Finding a crystal with a target shear modulus among crystals of space group Cm

Among 10 crystals of space group Cm, find one with a shear modulus of 35.7 GPa (tolerance 2.0 GPa). Calculations: PET-OMat-S in UPET, one candidate per run.

The mean nearest-neighbour distance of every candidate is already known from previous calculations:

```json
[
  {"candidate": "AlGa2In2As2P3", "mean nearest-neighbour distance (Å)": 2.44},
  {"candidate": "Zn3CdHgTe5", "mean nearest-neighbour distance (Å)": 2.72},
  {"candidate": "Zn2Cd3HgS6", "mean nearest-neighbour distance (Å)": 2.45},
  {"candidate": "Si3Sn4Pb", "mean nearest-neighbour distance (Å)": 2.67},
  {"candidate": "AlInAuAs3", "mean nearest-neighbour distance (Å)": 2.53},
  {"candidate": "SiGe5Sn6", "mean nearest-neighbour distance (Å)": 2.60},
  {"candidate": "SiGe6C3", "mean nearest-neighbour distance (Å)": 2.08},
  {"candidate": "TaAl2SbO8", "mean nearest-neighbour distance (Å)": 1.88},
  {"candidate": "AlWN2", "mean nearest-neighbour distance (Å)": 2.05},
  {"candidate": "Si4Ge3SnPbC3", "mean nearest-neighbour distance (Å)": 2.10}
]
```

The choice uses a trend from earlier results for crystals of space group Cm: where the mean nearest-neighbour distance is larger, the shear modulus is mostly lower. Starting with AlInAuAs3: 8.3 GPa. Fell short. Next, Zn2Cd3HgS6, whose mean nearest-neighbour distance is smaller at 2.45 Å, gives 20.6 GPa. By a linear estimate the target needs a mean nearest-neighbour distance of about 2.35 Å. I ran AlGa2In2As2P3 (2.44 Å), the nearest remaining, and got 36.2 GPa. This crystal fits, so the search stops.